Using PET-OMat-S in UPET, we searched for the share of In replaced by Al at which the estimated Vickers hardness of In2AsP (Cm) equalled 6.0 GPa within 0.1 GPa. Only 16.7, 66.7, 83.3 and 100 % were open to calculation, so the answer had to be chosen from among these values.

At 16.7 %, the first calculation gave 4.5 GPa.

With the first run at the end of the available range and its result too low, every remaining candidate lay on one side. We took 66.7 % next and obtained 5.6 GPa.

The linear estimate from the last two runs was about 85 %. The closest setting available was 83.3 %, and it gave 6.0 GPa.

With the result inside the tolerance around the target of 6.0 GPa, the search finished after three runs.